## Finding the right pressure for a chosen change in volume per atom in H6C14SN2OF2 (P-1)

We look for the pressure that gives H6C14SN2OF2 (P-1) a change in volume per atom of −15.840 %, within 0.500 %. Each run is a PET-MAD-S 1.6+D3(BJ) calculation in UPET 0.3.1. Runs were possible at a fixed set of settings only. These were 1, 2, 3 and 4 GPa.

The first run is at 2 GPa. It gives −11.352 %.

That is too high. One run does not show which way to go, so we try 3 GPa. It gives −14.416 %.

Right direction, too small a step. At 4 GPa, further on, the result is −16.882 %.

Between 3 GPa and 4 GPa there are no other settings to try. Their results fall on either side of −15.840 %, but neither is close enough. The nearer one is 4 GPa, which gives −16.882 %. A straight line between the two results crosses the target at about 3.6 GPa.